**Screening crystals that contain sulfur by their band gap**

This search asks which of 9 crystals that contain sulfur reaches a band gap of 2.2 eV, within 0.1 eV. We use HSE06@PBE in GPAW 26.7.0 and calculate one candidate at a time. The structures themselves come from an earlier relaxation with PBE+D3(BJ), not from the method used for the properties. The mean atomic mass is already known for every candidate and is listed in the table below.

```
candidate,structure,mean atomic mass (u)
Al2In4Se3S3,Cm,70.5
Sb2S3,Pnma,67.9
SbAsTe2S,R3m,96.8
Sn3SeS5,P3m1,66.2
WMoS4,C2/m,68.0
GaS,P-6m2,50.9
Mo4TeSe6S,Pm,84.8
W4SeS7,Cm,86.6
PtS2,P6_3mc,86.4
```

Among crystals that contain sulfur, earlier results show that the band gap is mostly smaller when the mean atomic mass is higher. This guided which candidate we tried. The calculation for W4SeS7, the first candidate, gives 1.3 eV. That lies below the target, so we move to Sn3SeS5, which has a lower mean atomic mass of 66.2 u. The calculation gives 1.4 eV. The result is below the target. Following the rule of thumb, we turn to a lower mean atomic mass and try GaS (50.9 u), which gives 2.2 eV. So this is the crystal that was sought, and the search ends at this point.